At which pressure does the lattice parameter b of Si7Ge (Amm2) reach 7.57 Å, within 0.01 Å? We answer this with LDA calculations in CP2K. Only the settings 0, 1.5, 3, 4.5 and 6 GPa are admissible for the calculations.

A first calculation at 0 GPa returns 7.65 Å.

3 GPa is chosen next because the value is too high and pressure usually shortens the lattice parameters. This run gives 7.58 Å.

No further adjustment is required, as this result meets the tolerance.